We want the band gap of Mg2AsCl (P3m1) to come to 1.30 eV, give or take 0.02 eV, and we look for the biaxial strain in the (0001) plane that does this. Each run is a PBE calculation in Elk. The structures used here had already been relaxed with another method, PBEsol. The available settings are -2.4, -1.2, 0, +1.2 and +2.4 %, and no others can be used for a run.

The first run, at +2.4 %, gives 1.42 eV.

With the first run at one end of the range giving too high a value, the search can only continue toward the other end. The next step is 0 %, which yields 1.30 eV.

This is close enough to 1.30 eV, so the search is complete after two runs.